## Finding the share of Pb replaced by Ir that gives PbS (rock salt) the wanted lattice parameter a

We want the share of Pb replaced by Ir at which PbS (rock salt) has a lattice parameter a of 6.003 Å, give or take 0.005 Å. I used PET-OMat-S in UPET to find it. The runs are limited to 0, 3.7, 6.25 and 12.5 %.

I started at 3.7 %. That gives 5.972 Å. That is too low. One run doesn't show which way to go, so I made a second one at 6.25 %. It gives 5.948 Å.

Drawing a straight line through the last two points puts the target near 0.4 %. The nearest setting I can use is 0 %. It gives 6.003 Å. That result meets the target within the tolerance. No further runs are needed.